We require a crystal, from 15 point defects in crystals that contain titanium, whose substitution energy is 3.325 eV (tolerance 0.300 eV). Each candidate is calculated in turn with the unnamed code at the HSE06 level. For each candidate, the change in volume per atom from previous calculations is tabulated below.

| candidate | crystal structure | defect | change in volume (%) |
|---|---|---|---|
| HfTi4N4 | I4/m | Bi-doped, cell of 36 atoms | 3.712 |
| Ti5Se4 | I4/m | Te-doped, cell of 27 atoms | 1.480 |
| Ti4O5 | I4/m | W-doped, cell of 36 atoms | 0.702 |
| BaTiS4 | C2/c | Zr-doped, cell of 48 atoms | 0.991 |
| SrTiO3 | I4/mcm | S-doped, cell of 40 atoms | 3.330 |
| Ti3Pb2O8 | C2/m | Sb-doped, cell of 26 atoms | 1.591 |
| Ti2O | CdI2 type | S-doped, cell of 27 atoms | 3.745 |
| Ti4Co7Ge6 | Im-3m | Ga-doped, cell of 34 atoms | 0.016 |
| TiIr3 | Cu3Au type | Hf-doped, cell of 32 atoms | 0.995 |
| Ti2N | I4_1/amd | S-doped, cell of 30 atoms | 3.407 |
| BaTiO3 | Amm2 | As-doped, cell of 40 atoms | 6.715 |
| Ti2Rh | I4/mmm | V-doped, cell of 27 atoms | -0.793 |
| TiAl3 | Cu3Au type | Zn-doped, cell of 32 atoms | -0.305 |
| Sr3Ti2O7 | I4/mmm | S-doped, cell of 48 atoms | 2.843 |
| Ti2CuSb3 | P-4m2 | As-doped, cell of 24 atoms | -1.446 |

Earlier results for point defects in crystals that contain titanium show that those with a larger change in volume per atom mostly have a higher substitution energy. This guides the choice of candidates. Starting with S-doped SrTiO3, the substitution energy comes out at 4.366 eV. The value exceeds the target. We therefore moved to S-doped Sr3Ti2O7, whose change in volume per atom is smaller at 2.843 %, and obtained 4.056 eV. Being too high, this points towards a smaller change in volume per atom. The candidate Sb-doped Ti3Pb2O8, with a change in volume per atom of 1.591 %, gives 0.956 eV. Outcome: no match found. The guiding rule, taken together with the results so far, places the change in volume per atom of the required crystal between 1.591 % and 2.843 %. No untried candidate lies in that interval. Closest result recorded: S-doped Sr3Ti2O7, with 4.056 eV.